# MoP (WC type): mean nearest-neighbour distance controlled by pressure

Calculations with PBE, carried out in ABINIT, are used to find the pressure that brings the mean nearest-neighbour distance of MoP (WC type) to 2.4449 Å, within 0.0020 Å. Runs exist for 0, 2.5, 5 and 10 GPa only.

At 0 GPa, the starting point, the result is 2.4611 Å. It is known that pressure usually brings the atoms closer together. With the current value too high, the next run uses 5 GPa and yields 2.4440 Å. With that, the result lies within the tolerance, and the search stops after two runs.